Among 11 crystals that contain gallium, the search looks for a formation energy of -0.30 eV/atom, within 0.04 eV/atom. Each candidate receives its own calculation with PBEsol in Quantum ESPRESSO 7.5.

The following table lists the mean atomic mass of each candidate, which is already known.

```
candidate   structure  mean atomic mass (u)
Ga4Sb3As        P-43m                 89.89
GaIn3SbAs3       Pmm2                 95.09
Ga4As3P            Cm                 66.83
Al5Ga3P4N4         P1                 32.75
Sr2TaGaO6        I4/m                 52.19
YScGaN3          Cmmm                 40.93
GaAuTeSe           Cc                118.32
AlGa5In2P8       P3m1                 53.31
Al4GaAs3N2      I-4m2                 43.04
AlGa2As3           Cc                 65.20
GaInTe2        I4/mcm                109.94
```

Among crystals that contain gallium, a higher mean atomic mass mostly goes with a higher formation energy, according to earlier results. The search uses this to choose candidates.

The search starts with YScGaN3, whose formation energy comes out at -1.25 eV/atom. Too low. A candidate with a higher mean atomic mass follows, namely Ga4As3P at 66.83 u, and yields -0.32 eV/atom. The result for Ga4As3P, -0.32 eV/atom, matches the target of -0.30 eV/atom, and the search stops after two runs.